# Lu2Ti2O7 (Fd-3m): mean nearest-neighbour distance against pressure

Search over pressure for Lu2Ti2O7 (Fd-3m). Goal: mean nearest-neighbour distance = 1.9853 Å within 0.0010 Å. Runs: PBEsol, GPAW. Runs are available only at 0, 2, 4 and 8 GPa.

Start at 0 GPa. Result: 2.0062 Å.

Because pressure usually brings the atoms closer together, a value that is too high calls for a step toward 2 GPa. Run at 2 GPa: 2.0007 Å.

Estimate by straight line: 7.6 GPa. Next run at 8 GPa: 1.9854 Å.

That meets the tolerance. No further runs needed.